## Which biaxial strain in the (0001) plane gives GaAlP2 (P3m1) the wanted phonon-limited hole mobility at 300 K in the strained plane

I looked for the biaxial strain in the (0001) plane at which the phonon-limited hole mobility at 300 K in the strained plane of GaAlP2 (P3m1) comes to 119.31 cm²/(V s), within 6.00 cm²/(V s), using PBEsol in Quantum ESPRESSO. For the mobility, the bands were fitted to HSE06 in VASP, and the electron–phonon couplings come from a GGA in Quantum ESPRESSO. We can only run the calculations at -2, -1, 0, +1 and +2 %.

Run one, at 0 %: 192.26 cm²/(V s).

This is above the target, and the direction is not yet known. A second run at −1 % gives 215.98 cm²/(V s).

The last two runs give a linear estimate of about +3.1 %. The next run is at +2 %, the nearest setting, and gives 115.40 cm²/(V s).

That is within the tolerance of the target, so the search ends here.